## Finding a crystal with a given bulk modulus among crystals that contain magnesium

Target: a bulk modulus of 170.3 GPa, within 5.0 GPa, from a pool of 10 crystals that contain magnesium. Each run covers one candidate, using r2SCAN in the unnamed plane-wave code.

Below, each candidate is listed with its mean nearest-neighbour distance from earlier calculations.

```
candidate         mean nearest-neighbour distance (Å)
Mg2ZnO3 (P2_1/m)                                2.102
MgCu2 (P6/mmm)                                  2.535
YMg (CsCl type)                                 3.304
MgSiN2 (P3m1)                                   1.778
MgS (wurtzite)                                  2.450
MgGa2Se4 (I-4)                                  2.443
Mg3Te2Se (P3m1)                                 2.684
MgRh2O4 (spinel)                                2.015
NaMgSb (P4/nmm)                                 2.985
Mg3ZnO4 (Pm-3m)                                 2.111
```

Earlier results for crystals that contain magnesium show that those with a larger mean nearest-neighbour distance mostly have a lower bulk modulus. This guides the choice of candidates. The first candidate is MgGa2Se4, with a bulk modulus of 38.0 GPa. The value lies below the target. Next is MgRh2O4, whose mean nearest-neighbour distance of 2.015 Å is smaller, and it gives 188.2 GPa. The linear estimate from the last two results is a mean nearest-neighbour distance of about 2.066 Å. Mg2ZnO3, with 2.102 Å, is nearest among those left and gives 174.6 GPa. With this result, the crystal that was looked for is found after three runs.